Finding the biaxial strain in the (100) plane that gives MnPb2S3 (C2/m) its target density

We want the biaxial strain in the (100) plane at which the density of MnPb2S3 (C2/m) comes to 6.627 g/cm³, give or take 0.007 g/cm³, and we are finding it with MACE-MPA-0 in MACE 0.3.16. For now, the set of settings we can run is limited to -0.8, 0, +0.8 and +1.6 %.

Starting from 0 %, we get 6.643 g/cm³. Our current value is too high, and stretching a crystal usually lowers its density. That tells us which side to search, so the next setting was +1.6 %, giving 6.568 g/cm³.

With the target somewhere between the runs at 0 % and +1.6 %, we picked +0.8 %, which lies between them. It comes out at 6.607 g/cm³. No setting meets the tolerance. The neighbours 0 % and +0.8 % bracket the target of 6.627 g/cm³, with 0 % nearer at 6.643 g/cm³. Drawing a straight line between their results, we would expect 6.627 g/cm³ at about +0.36 %.

The runs above are summed up in the table that follows, in the order we ran them.

\begin{tabular}{lr}
\hline
strain (\%) & density (g/cm³) \\
\hline
0 & 6.643 \\
1.6 & 6.568 \\
0.8 & 6.607 \\
\hline
\end{tabular}